Which of the crystals that contain caesium comes closest to the target minimum direct gap

Using PBE0 in VASP, we searched among 8 crystals that contain caesium for one whose minimum direct gap is 5.761 eV, allowing a deviation of 0.100 eV, and calculated the candidates one by one. All calculations start from structures that had previously been relaxed with LDA. For each candidate we already had the mean atomic mass, as shown in the following table.

| candidate | structure | mean atomic mass (u) |
|---|---|---|
| CsPbBr2Cl | P4/mmm | 107.1 |
| Cs2RbBiF6 | Fm-3m | 67.4 |
| Cs2In2Br3F3 | R3m | 79.2 |
| Cs2AgBiF6 | Fm-3m | 69.7 |
| CsPbHBr2 | P4/mmm | 100.2 |
| CsPbBr2F | P4/mmm | 103.8 |
| Cs2TlBiF6 | Fm-3m | 79.3 |
| Cs2InBiF6 | Fm-3m | 70.4 |

Among crystals that contain caesium, a higher mean atomic mass has generally gone together with a smaller minimum direct gap in earlier results, so the search was steered accordingly.

The search opened with Cs2TlBiF6, which gave 4.107 eV.

The result was too low. We therefore chose a candidate with a lower mean atomic mass, Cs2RbBiF6 with 67.4 u, and obtained 7.056 eV.

A straight line through the last two results puts the target at a mean atomic mass of about 72.6 u. Of the remaining candidates, Cs2InBiF6 comes nearest with 70.4 u, and it gave 2.938 eV.

Drawing a straight line through the two most recent results points to a mean atomic mass of roughly 68.3 u. Among the candidates left, Cs2AgBiF6 lies closest, at 69.7 u, and its calculation returned 5.786 eV.

The search therefore stopped with this crystal as the one being looked for.